The aim of this experiment is to find the pressure at which NaAlSi (P4/nmm) has a bulk modulus of 60 GPa, with a tolerance of 1 GPa. The runs use PBEsol in VASP 6.6.1. Calculations are available only at the following settings: 0, 2, 4 and 6 GPa.

The first run, at 2 GPa, gives 52 GPa. A second run at 6 GPa is needed, as the value is too low and one point alone cannot show which way to go. It yields 68 GPa. The last two runs, joined by a straight line, point to roughly 4.0 GPa. The closest setting that can be used is 4 GPa, and it yields 60 GPa. With this the target of 60 GPa is met within the tolerance, and the search is complete.